**SrTiN2 (P4/nmm): lattice parameter a as controlled by pressure**

Target: a lattice parameter a of 3.76 Å ± 0.01 Å for SrTiN2 (P4/nmm). The setting varied is pressure, and each run is a PBEsol calculation in Quantum ESPRESSO 7.5. The available settings are limited to 0, 5, 10, 15 and 20 GPa.

A first calculation at 20 GPa returns 3.73 Å.

The value so far is too low. Since pressure usually shortens the lattice parameters, the next run used 15 GPa, which gave 3.76 Å.

This meets the target within the tolerance, and the search finished after two runs.